**Which of the crystals that contain nitrogen has the wanted bulk modulus**

Which of 12 crystals that contain nitrogen reaches a bulk modulus of 139.79 GPa, within 5.00 GPa? PET-MAD-S 1.6 calculations in UPET 0.3.1 test one candidate at a time. Earlier calculations give the volume per atom of each candidate:

```
candidate	structure	volume per atom (Å³)
HfSi2Ge3N8	C2	11.16
ScN	zinc blende	14.42
Zr3Hf3C5N	P31m	12.63
Al2In5N7	R-3m	11.36
GaB3P2N2	Amm2	10.41
Sc6GaInN8	C2	11.27
Sc2Ga2InN5	R-3m	10.76
ZrNbCN	P3m1	11.69
NbMo3N4	P-6m2	10.24
Ga3InSb2N2	R3m	20.48
TaVN2	Pmm2	9.79
Ti4AlInN2	P-6m2	13.78
```

The choice is guided by earlier results for crystals that contain nitrogen: a larger volume per atom has mostly come with a lower bulk modulus.

1. First candidate: Al2In5N7, with a bulk modulus of 204.12 GPa.
2. To come down, the next choice is ScN, whose volume per atom of 14.42 Å³ is larger. It gives 135.58 GPa.

ScN gives 135.58 GPa and meets the target, after two runs.